Search among crystals that contain molybdenum for a crystal with a given density

We search 17 crystals that contain molybdenum for a density of 6.316 g/cm³, within 0.400 g/cm³, with one PBE calculation in VASP per candidate. For all candidates, the mean atomic mass is known beforehand and listed below.

```
candidate	mean atomic mass (u)
TaNbMo (I4mm)	123.3
Al3Mo (I4/mmm)	44.2
TaNbCo12Mo2 (P-6m2)	73.3
LaMo6Se8 (R-3)	89.8
TiVMoSi6 (P2)	40.4
Cr2Mo (cubic Laves)	66.6
CrMoB4 (Immm)	31.9
ReMo2TeO12 (I4mm)	43.6
Rh6WMo (P-6m2)	112.2
Li3GaMo2As2O14 (P-1)	29.8
TiMoBi2O8 (C2)	57.5
MoSiGe (Cmmm)	65.6
Hf2Ta3MoC6 (Cm)	89.0
Li2IrMoO6 (R-3)	39.8
MoTe2Se9 (Cmmm)	88.5
MoTeS6 (P4/mmm)	52.0
Hf2TiMoN4 (P4mm)	69.6
```

Earlier results for crystals that contain molybdenum show that those with a higher mean atomic mass mostly have a higher density, which guides the choice.

TaNbMo comes first and gives 11.809 g/cm³. This is too high, so a crystal with a lower mean atomic mass follows: TaNbCo12Mo2 (73.3 u), which gives 10.370 g/cm³. The value exceeds the target, so Li2IrMoO6, with a lower mean atomic mass of 39.8 u, comes next and gives 6.427 g/cm³. The search therefore ends here, with this crystal as the one sought.